# Target Debye temperature within crystals of space group P4/mmm

Which of these 10 crystals of space group P4/mmm has a Debye temperature of 598 K, give or take 20 K? We work through them one by one with r2SCAN+rVV10 runs in the unnamed plane-wave code.

Earlier calculations give the mean nearest-neighbour distance for all candidates, collected in this table.

| candidate | mean nearest-neighbour distance (Å) |
|---|---|
| BaMg4Si3 | 2.77 |
| Ti2CN | 2.13 |
| HfAl2PbO6 | 1.98 |
| CaPd5Se | 2.63 |
| SnPbTe2 | 3.21 |
| ScPb2SbO6 | 2.15 |
| HfAl2SnO6 | 1.97 |
| CaHfAl2O6 | 1.96 |
| MgHfAl2O6 | 1.94 |
| SrHfAl2O6 | 1.97 |

Earlier results for crystals of space group P4/mmm show that those with a larger mean nearest-neighbour distance mostly have a lower Debye temperature, which helps pick the next candidate. Run 1 is MgHfAl2O6, and the Debye temperature comes out as 724 K. The last result is above the target, so the search moves to a larger mean nearest-neighbour distance. ScPb2SbO6, with 2.15 Å, gives 460 K. From a straight line through the last two results, we'd want a mean nearest-neighbour distance near 2.04 Å. HfAl2PbO6 comes nearest (1.98 Å) and gives 604 K. So this crystal is the one the search was after. Done after three runs.